# A target formation energy among crystals that contain selenium

Calculations with PBEsol in Quantum ESPRESSO are run on one candidate at a time to find which of 15 crystals that contain selenium has a formation energy of -0.366 eV/atom, within 0.050 eV/atom.

Known values of mean atomic mass for all candidates are as follows.

```
candidate              mean atomic mass (u)
ZnSeO3 (Pnma)                          38.5
Mg3Cd3SeS5 (P3m1)                      54.1
SrAg2Se2 (P-3m1)                       92.3
CdSn2Pb3Te3Se3 (Amm2)                 132.6
Sr3GeSe4 (Pm-3m)                       81.4
Ca3SeS2 (P-6m2)                        43.9
Sr2TiNbSe6 (P-3m1)                     79.0
Zn2Hg4Te3Se2S (Pm)                    125.5
Ca3MnReSe7 (I4mm)                      76.2
Cr5FeTe3Se3 (P3m1)                     78.0
Pb6Te3Se2S (C2/m)                     151.3
Zr2HfSe6 (P-3m1)                       92.8
Pb5Te4Se (R-3m)                       162.5
Zn3CdSe4O12 (P-1)                      40.8
NaGaSe2 (I4/mcm)                       62.7
```

Earlier results for crystals that contain selenium show that those with a higher mean atomic mass mostly have a higher formation energy, which guides the choice.

First comes Mg3Cd3SeS5. Its formation energy is -0.992 eV/atom.

The result falls short, so a higher mean atomic mass is tried: Zr2HfSe6, at 92.8 u, gives -1.026 eV/atom.

Contrary to the rule of thumb, the result for Zr2HfSe6 moves away from the target, so the mean atomic mass is only a rough guide. The search continues. As the value is below the target, CdSn2Pb3Te3Se3 is chosen next for its higher mean atomic mass of 132.6 u. It yields -0.377 eV/atom.

The result is close enough to the target, and the search among crystals stops here.